This section follows a search for the share of Te replaced by Se that gives Ti2Te2C (I4/mmm) a density of 5.30 g/cm³, within 0.05 g/cm³, the density being calculated with rev-vdW-DF2 in VASP. Runs are possible at no settings other than 0, 25, 50, 75 and 100 %, so the question can be answered only to within the spacing of this set.

The search opens with a run at 50 %, which gives 4.93 g/cm³. The value is below the target, and a single run leaves open which way to go. A further run is therefore made at 100 %, with the result 4.58 g/cm³. Going the other way, since the last step led away from the target, we try 25 % and obtain 5.17 g/cm³. A straight line through the last two runs reaches the target at about 8 %. The nearest available setting is 0 %, which gives 5.41 g/cm³. The search therefore stops here. The target value 5.30 g/cm³ lies between the results for the adjacent settings 0 % and 25 %, but both miss it by more than the tolerance allows. The better of the two is 0 %, with 5.41 g/cm³, while a straight line through both results meets the target at approximately 11 %.